I wanted to find the share of Na replaced by Li at which Na4AgBr2Cl3 (Immm) has a lattice parameter c of 19.4541 Å, give or take 0.0600 Å, and used PBEsol in SIESTA to get there. My runs are limited to 0, 25, 50, 75 and 100 %, with nothing in between.

At 0 % the first calculation gives 20.1013 Å.

With the first run placed at one end of the range of settings and its result too high, all remaining candidates lie on a single side. Among them, 50 % comes next, and it gives 19.4839 Å.

That meets the target within the tolerance, after two runs.